We sought the biaxial strain in the (110) plane at which the Debye temperature of Al2Os (I4/mmm) reaches 547.6 K, within 1.0 K. The Debye temperature was calculated with PBEsol in Quantum ESPRESSO. Only -1, -0.5, 0, +0.5 and +1 % are available as settings for the runs.

A first calculation at 0 % yields 536.8 K. Too low. The next run, at +0.5 %, shows which way to go: it gives 530.9 K. A straight line through the last two runs points to about -0.92 %. The run at -1 %, the nearest setting, gives 548.3 K. The target was 547.6 K, and this result is within the tolerance. The search ended after three runs.